The question: which of 13 crystals that contain niobium has a minimum direct gap of 4.6 eV, within 0.1 eV? We calculate the minimum direct gap with HSE06 in VASP 6.6.1, one candidate at a time. For reference, these are the volumes per atom of the candidates from earlier calculations.

| candidate | volume per atom (Å³) |
|---|---|
| Sr2NbAlO6 (Fm-3m) | 11.739 |
| NaNbO3 (P4mm) | 12.339 |
| NbAlO4 (P2_12_12) | 10.089 |
| Ta3NbO10 (Cm) | 13.714 |
| Sr2NbAlO6 (P4/mmm) | 11.855 |
| NbAlPb2O6 (Fm-3m) | 11.987 |
| Mg2NbAlO6 (Fm-3m) | 10.708 |
| CaNbNO2 (P4mm) | 13.653 |
| RbNbO3 (P4mm) | 16.531 |
| Nb2Co2SiGe (P-4m2) | 14.617 |
| TaNb3Ga4O16 (C2) | 10.582 |
| Ca2NbAlO6 (Fm-3m) | 11.218 |
| Li3NbTe3Se (R3m) | 34.989 |

The choice is guided by earlier results for crystals that contain niobium, in which those with a larger volume per atom mostly have a smaller minimum direct gap. Starting with TaNb3Ga4O16, we get 5.0 eV. That is too high, so next we take a crystal with a larger volume per atom: CaNbNO2, whose volume per atom is 13.653 Å³. It gives 3.4 eV. A linear estimate from the last two results points to a volume per atom of roughly 11.350 Å³. The closest remaining candidate is Ca2NbAlO6, at 11.218 Å³, which gives 4.6 eV. That is within the tolerance, so the search is over.